This section shows how to search a set of 12 crystals of space group P-3m1 for a maximum atomic spin moment of 3.53 μB, within 0.20 μB. The maximum atomic spin moment of each candidate is calculated in turn with PBE in VASP 6.6.1.

We start from earlier calculations, which provide the mean nearest-neighbour distance of each candidate. The following table summarizes them.

```
candidate   mean nearest-neighbour distance (Å)
MgMn2Te3                                 2.9098
EuCd2Sb2                                 2.9981
AlCo3                                    2.4736
Na2VF6                                   1.9955
Cs2MnCoI6                                3.0887
CaMn2As2                                 2.5563
EuAl2Si2                                 2.6271
K2CoNiO4                                 2.1565
MnTl2CoBr6                               2.7845
BaCu2GeO4                                1.9388
CoRu5                                    2.6078
YScV2O6                                  2.0230
```

It helps to know a trend seen in earlier results for crystals of space group P-3m1: a larger mean nearest-neighbour distance usually comes with a larger maximum atomic spin moment. We rely on this trend when picking candidates.

1. The first candidate is Cs2MnCoI6, with a calculated maximum atomic spin moment of 4.25 μB.
2. Since the value is too high, the next candidate should have a smaller mean nearest-neighbour distance. We take EuCd2Sb2 (2.9981 Å) and find 6.62 μB.
3. Contrary to the rule of thumb, EuCd2Sb2 moves the result away from the target. We should keep in mind that other factors besides the mean nearest-neighbour distance play a part. We are above the target, so we look for a smaller mean nearest-neighbour distance. The choice falls on AlCo3, with 2.4736 Å, which gives 1.69 μB.
4. The last two results define a straight line, which reaches the target at a mean nearest-neighbour distance of approximately 2.6694 Å. The remaining candidate nearest to this is EuAl2Si2, with 2.6271 Å, and it gives 6.50 μB.
5. From a straight line through the last two results we estimate a mean nearest-neighbour distance of about 2.5323 Å. The best match among the remaining crystals is CaMn2As2 (2.5563 Å), for which we find 3.63 μB.

With this result we have found the crystal we were looking for, and no further candidates need to be examined.